Finding the strain along [111] under uniaxial stress that gives BP (zinc blende) a chosen density

We want to find the strain along [111] under uniaxial stress at which BP (zinc blende) has a density of 2.928 g/cm³, within 0.006 g/cm³. To find it, we use calculations with PBE, carried out in GPAW 26.7.0. Calculations are available only at the following settings: -2.4, -1.2, 0, +1.2 and +2.4 %.

The first run, at -1.2 %, gives 2.973 g/cm³. The value so far is too high. Since stretching a crystal usually lowers its density, the next setting should lie on the side this indicates, so we try +1.2 %. It gives 2.915 g/cm³.

Since the target falls between the values at -1.2 % and +1.2 %, we try 0 %, which lies between them, and obtain 2.944 g/cm³. No available setting meets the target. The neighbouring settings 0 % and +1.2 % give results on either side of 2.928 g/cm³, yet both fall outside the tolerance. The nearest is +1.2 %, with 2.915 g/cm³, and linear interpolation between the two places the target at about +0.7 %.